Setting the density of PbSe (rock salt) by variation of biaxial strain in the (001) plane

This entry records a search for the biaxial strain in the (001) plane at which PbSe (rock salt) has a density of 8.14 g/cm³, to within 0.02 g/cm³. All runs use PET-MAD-S 1.6 in UPET. It should be recorded that runs were possible at -2.4, -1.6, -0.8 and 0 % and at no other settings.

The initial run at 0 % returned 8.03 g/cm³. It is known that stretching a crystal usually lowers its density. As the present value is too low, the search moved to -1.6 %, which gave 8.26 g/cm³. A straight line through the last two runs reaches the target at about -0.77 %. The nearest available setting, -0.8 %, gave 8.14 g/cm³. This result falls within the accepted tolerance around the target of 8.14 g/cm³. No further setting was tested.